Screening crystals that contain manganese by volume per atom

Goal: a volume per atom of 6.93 Å³, within 0.80 Å³, among 11 crystals that contain manganese. Candidates are calculated singly with PBE in VASP.

Each candidate comes with its mean atomic mass, which is already known:

```
candidate         structure  mean atomic mass (u)
MnCd2              fluorite                    93
Mn3Cr                 Fm-3m                    54
MnSb2                 Pn-3m                    99
MnB6                   C2/m                    17
MnPt                 P4/mmm                   125
MnC6                 P6/mmm                    18
MnCl3                 Fm-3m                    40
MnSb              CsCl type                    88
MnSi                  P2_13                    42
SrMn2              fluorite                    66
ScMnS3     cubic perovskite                    39
```

For crystals that contain manganese, earlier results link mean atomic mass and volume per atom: where the mean atomic mass is higher, the volume per atom is mostly larger. This trend guides the choice.

1. The calculation for SrMn2, the first candidate, gives 31.42 Å³.
2. The result is too high. With a lower mean atomic mass of 17 u, MnB6 is next and gives 7.43 Å³.

That meets the tolerance. The search ends here after two runs.